This search concerns Al2Ga4SbP5 (Cm). We want its in-plane stress to come to 0.970 GPa, within 0.200 GPa, by choosing the biaxial strain in the (010) plane. Each setting is calculated with GFN1-xTB in tblite 0.8.0. Settings in between cannot be run. The allowed settings are -1.6, -0.8, +0.8 and +1.6 %.

At -0.8 %, the first run gives -1.124 GPa. The result so far is too low. We know that more stretching needs more tensile stress. So the next run uses +0.8 %. It gives 1.078 GPa. The result agrees with 0.970 GPa within the tolerance. The search ends after two runs. By interpolation between the runs, the value 0.970 GPa lies at about +0.722 %.